Finding a crystal with a given band gap among crystals of space group Cc that contain arsenic

We look for a crystal with a band gap of 0.8 eV, within 0.1 eV, among 10 crystals of space group Cc that contain arsenic. Each candidate is calculated separately with HSE06@PBE, using GPAW 26.7.0. Before these calculations, all structures were relaxed with PBE. The mean atomic mass of each candidate is known beforehand and appears in the table below.

| candidate | mean atomic mass (u) |
|---|---|
| Al4As3P | 45.46 |
| AgHgAsS3 | 79.93 |
| Ga3AsP2 | 57.67 |
| InHgAsS3 | 81.09 |
| AlIn2As3 | 80.23 |
| Al3As2P | 43.63 |
| LiAsSe2 | 59.95 |
| SrAgAsS3 | 61.10 |
| Al3AsP2 | 36.30 |
| AsPO5 | 26.56 |

Among crystals of space group Cc that contain arsenic, a higher mean atomic mass has mostly gone together with a smaller band gap in earlier results, and the search uses this as a guide. The first calculation, for Ga3AsP2, yields a band gap of 1.9 eV. As the result exceeds the target, we turn to a crystal with a higher mean atomic mass, namely AlIn2As3 (80.23 u), which yields 0.8 eV. This is the crystal the search was looking for, so no further candidates need to be checked.